For Al5AsP4 (I-4), we search for the thickness of a film with (100) faces that gives an electron affinity of 4.482 eV, within 0.004 eV. Each run uses HSE06 in VASP. All structures come from a prior relaxation with PBE. Only 4.4, 8.8, 13.2 and 17.6 Å are available as settings for the runs.

Our first run uses 13.2 Å and returns 4.419 eV. The result falls short, and a single run does not tell us which way to move. A run at 17.6 Å gives 4.391 eV.

The last step moves the result in the wrong direction. We turn back to 8.8 Å and get 4.462 eV. Since the last step helps but is too small, we go on to 4.4 Å and obtain 4.480 eV. The result falls within the tolerance, and we stop after four runs.